Among 13 point defects in crystals that contain nitrogen, we looked for one with a maximum gap near the Fermi level of 1.88 eV, within 0.09 eV. The maximum gap near the Fermi level was calculated with LDA in GPAW 26.7.0, candidate by candidate. Earlier work had computed the distance to the site's neighbours for all candidates. The values follow.

| candidate | crystal structure | defect | mean distance to neighbours (Å) |
|---|---|---|---|
| Si3N4 | P31c | Ce-doped, cell of 28 atoms | 2.1446 |
| Si9Ge3N16 | P1 | O-doped, cell of 28 atoms | 1.8156 |
| Al3BN4 | P-43m | Si-doped, cell of 32 atoms | 1.7733 |
| Ge3N4 | P31c | O-doped, cell of 28 atoms | 1.9100 |
| Si3Ge3N8 | R3 | Al-doped, cell of 28 atoms | 1.8370 |
| Al3InN4 | Pm | 25% C | 2.0307 |
| Si5GeN8 | Pm | O-doped, cell of 42 atoms | 1.7949 |
| BN | – | Ge-doped, sheet, cell of 32 atoms | 1.8128 |
| ScAlN2 | R3m | Si-doped, cell of 28 atoms | 2.4219 |
| Ge5SnN8 | R-3m | C-doped, cell of 28 atoms | 2.0316 |
| Ga3AlN4 | P-43m | Mg-doped, cell of 32 atoms | 2.0222 |
| MgGeN2 | Pna2_1 | O-doped, cell of 32 atoms | 2.0033 |
| GaN | zinc blende | C-doped, cell of 32 atoms | 1.9620 |

Among point defects in crystals that contain nitrogen, a larger distance to the site's neighbours had mostly gone with a smaller maximum gap near the Fermi level in earlier results. We used this to choose.

1. O-doped Si5GeN8 was calculated first. The maximum gap near the Fermi level was 3.89 eV.
2. Above the target. A crystal with a larger distance to the site's neighbours was needed. We took Ce-doped Si3N4 (2.1446 Å), which gave 1.83 eV.

That was within the tolerance, so this crystal was the one sought. No more crystals were tried.